### Biaxial strain in the (001) plane required for a given mean nearest-neighbour distance of AlGaCu2S4 (I-4)

For AlGaCu2S4 (I-4), the biaxial strain in the (001) plane is varied until the mean nearest-neighbour distance equals 2.2612 Å within 0.0008 Å. Each run uses PET-OMAD-S in UPET 0.3.1. The settings at which a run can be performed are -3, -2, -1 and 0 %, and no intermediate values are available.

Run 1 is made at 0 %. Result: 2.2726 Å. So far the result is too high. It is known that stretching a crystal usually moves its atoms apart. The next setting is therefore -1 %, and it yields 2.2677 Å.

Fitting a straight line to the last two results puts the target near -2.3 %. The run is made at -2 %, the nearest available setting, and gives 2.2616 Å. The value is within the tolerance. The search ends.